# Setting the lattice parameter a of MoSnO5 (Amm2) through control of pressure

For MoSnO5 (Amm2), the pressure is sought at which the lattice parameter a comes to 3.726 Å, with a tolerance of 0.003 Å. Each run uses PBEsol as implemented in the unnamed plane-wave code. The available runs are restricted to the settings 0, 5, 10 and 15 GPa.

A first calculation at 0 GPa gives 3.790 Å. It is known that pressure usually shortens the lattice parameters. With the present value too high, the appropriate next setting is 10 GPa, and it gives 3.746 Å. A linear estimate from the last two runs places the target near 14.5 GPa. The closest setting available, 15 GPa, yields 3.725 Å. With this result the target of 3.726 Å is met within the tolerance, and the search ends.

A record of all runs, in the sequence performed, is given in the table below.

| pressure (GPa) | a (Å) |
|---|---|
| 0 | 3.790 |
| 10 | 3.746 |
| 15 | 3.725 |